## Which of the crystals that contain silicon has the wanted mean nearest-neighbour distance

This record follows a search through 10 crystals that contain silicon for a mean nearest-neighbour distance of 2.135 Å, within 0.030 Å. Each candidate is calculated in turn with PBE, using VASP. The following table lists the known mean atomic mass of each candidate.

| candidate | structure | mean atomic mass (u) |
|---|---|---|
| Si2Pb3C3 | P3m1 | 89.23 |
| TaInSi2O8 | I-4m2 | 39.99 |
| ZrHfTa2Si4 | Pmm2 | 92.99 |
| Mg2SiGeO6 | Cc | 24.53 |
| ZrSiN2O | Cc | 32.66 |
| NiPt3Si3Ge | Pm | 100.10 |
| HfTa2SiC2 | P3m1 | 98.75 |
| ScAlSi2O7 | C2 | 21.83 |
| Si4GeC3 | Amm2 | 27.63 |
| VSi4SnC4 | Imm2 | 33.00 |

For crystals that contain silicon, earlier results suggest that a higher mean atomic mass usually comes with a larger mean nearest-neighbour distance, and the search follows this.

The first candidate is NiPt3Si3Ge, whose mean nearest-neighbour distance comes out at 2.421 Å.

The result lies above the target, so the search moves to a lower mean atomic mass. ZrHfTa2Si4, at 92.99 u, gives 2.733 Å.

With ZrHfTa2Si4 the value moved the wrong way, despite its mean atomic mass. Other factors matter too, and the search goes on. Since the result exceeds the target, the next choice is VSi4SnC4, whose mean atomic mass of 33.00 u is lower. It yields 2.007 Å.

The last two results, joined by a straight line, suggest a mean atomic mass of about 43.58 u. Among those left, TaInSi2O8 (39.99 u) is closest. The result is 1.722 Å.

This did not go as the rule of thumb suggested: TaInSi2O8 is further from the target. The mean atomic mass is only part of the picture, so we continue. Since the value falls short of the target, Si2Pb3C3 was taken next because of its higher mean atomic mass of 89.23 u. The result is 2.145 Å.

The search therefore ends with this crystal.